Here the target is a lattice parameter a of 6.526 Å for Zr3HfSe8 (P-43m), within 0.002 Å, and the quantity we vary is the pressure. Calculations are done with PBEsol in VASP. Keep in mind that calculations are available only at 0, 0.5, 1 and 2 GPa, so the answer has to be one of these settings.

The first run, at 1 GPa, gives 6.503 Å. So far the result is too low. Recall that pressure usually shortens the lattice parameters. Following that, we try 0.5 GPa next and obtain 6.515 Å. A straight line through the last two runs reaches the target at about 0.04 GPa. The nearest available setting is 0 GPa, which gives 6.527 Å. The result lies within the tolerance, and we are done.